# Searching among crystals of space group P4/mmm for a prescribed static permittivity

This section follows a search among 10 crystals of space group P4/mmm for a static permittivity of 27, within 1, in which the candidates are calculated one at a time with r2SCAN in the unnamed code.

As a starting point, the following table lists the minimum direct gap for each candidate, as known from earlier calculations.

\begin{tabular}{lr}
\hline
candidate & minimum direct gap (eV) \\
\hline
Mg3ZnO4 & 4.40 \\
RbKCl2 & 5.62 \\
HfSnO4 & 1.52 \\
K2ICl & 4.90 \\
ZrHfO4 & 3.89 \\
GaAlN2 & 2.92 \\
ScInN2 & 1.36 \\
SrCaO2 & 3.86 \\
BaYSe2F & 2.23 \\
K2HF & 4.53 \\
\hline
\end{tabular}

Earlier results for crystals of space group P4/mmm show that those with a larger minimum direct gap mostly have a lower static permittivity. This guides the choice among the candidates. For the first candidate, ScInN2, the static permittivity is found to be 52. The value is above the target, and the next candidate is therefore SrCaO2, whose minimum direct gap of 3.86 eV is larger. Its result is 25. To raise the result, a crystal with a smaller minimum direct gap is chosen, namely BaYSe2F at 2.23 eV, and it yields 27. This meets the target 27 within the tolerance, and the search among the crystals concludes after three runs.